The task is to find, among 12 crystals that contain platinum, one with a bulk modulus of 152.57 GPa, within 4.00 GPa. Candidates are calculated one by one with PET-MAD-S 1.6 in UPET.

Below are the candidates with their formation energy, taken from earlier calculations.

| candidate | structure | formation energy (eV/atom) |
|---|---|---|
| SrCaPt10 | P6/mmm | -0.5931 |
| AlPt7 | Fm-3m | -0.3472 |
| AlAuPt10As2 | Pmmm | -0.3315 |
| PtRu2W | Amm2 | -0.1002 |
| InPt6Bi | P4/mmm | -0.2650 |
| HfPtSi2 | Pmc2_1 | -0.5690 |
| Cs2PtClF5 | I4mm | -2.2589 |
| CuPtIrRu | P3m1 | 0.0417 |
| ZnPt3 | Cu3Au type | -0.3799 |
| Li2Pt3SN8 | R-3m | 0.6591 |
| HfPt8Mo | P-1 | -0.5532 |
| ZrTiPt2Si4 | Pm | -0.6573 |

Earlier results for crystals that contain platinum show that a higher formation energy mostly goes with a higher bulk modulus. This guides the choice among these candidates. We start with InPt6Bi, which gives 177.26 GPa. Too high. Next comes HfPt8Mo, whose formation energy is lower at -0.5532 eV/atom. Its result is 212.33 GPa. With HfPt8Mo, the value went the wrong way. The formation energy alone does not decide the outcome. We go on. Since the result is too high, the next choice is ZrTiPt2Si4, with a lower formation energy of -0.6573 eV/atom. The calculation gives 149.87 GPa. This crystal is the one we were looking for. The search ends after three runs.